### Finding the share of Se replaced by Te at which Ga2SeS (single layer) reaches the wanted mean nearest-neighbour distance

This report tracks a search for the share of Se replaced by Te that brings the mean nearest-neighbour distance of Ga2SeS (single layer) to 2.395 Å within 0.003 Å, using PBEsol in GPAW. At present, runs can be done only at 0, 25, 50, 75 and 100 %.

At 75 %, the first run gives 2.423 Å. The value is too high. With one run the direction is unknown, so we try 25 %, which gives 2.396 Å. This is close enough to the target, and the search ends after two runs.